The aim was to find which of 9 crystals with the rock-salt structure had a minimum direct gap of 12.17 eV, within 0.30 eV. The minimum direct gap was calculated with GLLB-SC in GPAW for one candidate at a time. The crystal structures had been relaxed beforehand with PBE.

The mean atomic mass of each candidate was already known and is listed in the following table.

<table>
<tr><th>candidate</th><th>mean atomic mass (u)</th></tr>
<tr><td>SrS</td><td>60</td></tr>
<tr><td>LiBr</td><td>43</td></tr>
<tr><td>KH</td><td>20</td></tr>
<tr><td>MgSe</td><td>52</td></tr>
<tr><td>NaF</td><td>21</td></tr>
<tr><td>LiF</td><td>13</td></tr>
<tr><td>TlCl</td><td>120</td></tr>
<tr><td>PbTe</td><td>167</td></tr>
<tr><td>RbF</td><td>52</td></tr>
</table>

Earlier work on crystals with the rock-salt structure had shown a general tendency for a higher mean atomic mass to accompany a smaller minimum direct gap, and the search followed this tendency.

1. SrS was calculated first, and its minimum direct gap was found to be 5.45 eV.
2. The value lay below the target, so the search moved to a lower mean atomic mass. For LiF, with 13 u, the calculation gave 14.64 eV.
3. By a linear estimate from the two latest results, the target corresponds to a mean atomic mass of about 26 u. The closest remaining candidate, NaF at 21 u, yielded 12.01 eV.

This crystal matched the target of 12.17 eV, and the search ended after three runs.